The goal is a transverse speed of sound of 2.980 km/s, within 0.060 km/s. There are 8 crystals that contain tantalum to choose from, and each is calculated with PET-OMat-S in UPET 0.3.1 only when needed. The mean atomic mass of each candidate is already known and is listed below:

```
candidate  structure  mean atomic mass (u)
TaNbAlMo3       Cmm2                 98.11
Ta3NbMo4      P4/mmm                127.44
TiTaAl9W        Fmm2                 54.62
ScTaO4        I4_1md                 48.32
TaNiSi4         R-3m                 58.66
Ta2W4CN5          Cm                 98.28
TaNb5P6         Amm2                 69.28
Ta3Nb2Ru5       P2/m                123.40
```

In earlier results for crystals that contain tantalum, crystals with a higher mean atomic mass mostly show a lower transverse speed of sound. That is the rule used here to select candidates.

As a first candidate, TiTaAl9W gives 3.911 km/s.

That is too high, so the next candidate should have a higher mean atomic mass: Ta2W4CN5, with 98.28 u. It gives 3.478 km/s.

With the value above the target, Ta3Nb2Ru5 is chosen for its higher mean atomic mass of 123.40 u. It yields 2.606 km/s.

No untried candidate has a mean atomic mass between 98.28 u and 123.40 u, which is where the results so far and the search rule place the wanted crystal. With that, the search is over after three runs. The nearest value came from Ta3Nb2Ru5: 2.606 km/s.